Task: find the biaxial strain in the (0001) plane at which the volume per atom of Zn2Cd3HgSe6 (P3m1) reaches 26.33 Å³, within 0.05 Å³. Calculations with PET-MAD-S 1.6+D3(BJ) in UPET 0.3.1 answer this. The available settings are -0.75, 0, +0.75 and +1.5 %, and nothing in between can be run.

The first run, at +1.5 %, gives 26.91 Å³. Current value: too high. It is known that stretching a crystal usually gives it more volume. Accordingly, +0.75 % comes next and gives 26.67 Å³. Drawing a straight line through the last two results puts the target at about -0.31 %. The run at 0 %, the nearest setting, gives 26.44 Å³. Going the same way, the search continues at -0.75 %. Result: 26.19 Å³. The search ends without a match. Between the neighbouring settings -0.75 % and 0 % the target of 26.33 Å³ is crossed, yet both results miss the tolerance. 0 % comes closest, at 26.44 Å³. Linear interpolation puts the target near -0.33 %.